The question is which biaxial strain in the (0001) plane gives HfTiNi2O6 (R3) a volume per atom of 10.74 Å³, allowing a deviation of 0.02 Å³. I answer it with VASP, at the r2SCAN level. The available settings are limited to -1.6, -0.8, 0, +0.8 and +1.6 %. No other settings can be run.

Beginning with 0 %, I get 10.58 Å³.
Because stretching a crystal usually gives it more volume, a value that is too low tells me which side to search. I choose +1.6 % and obtain 10.77 Å³.
With the target enclosed by the runs at 0 % and +1.6 %, I take +0.8 % from the interval between them and obtain 10.68 Å³.
No available setting meets the target. The neighbouring settings +0.8 % and +1.6 % give results on either side of 10.74 Å³, and neither is close enough. I report +1.6 % as the closest, with 10.77 Å³, and estimate by linear interpolation that the target would be reached at about +1.33 %.

Below, in order of execution, are all the runs covered in this entry.

| strain (%) | volume per atom (Å³) |
|---|---|
| 0 | 10.58 |
| 1.6 | 10.77 |
| 0.8 | 10.68 |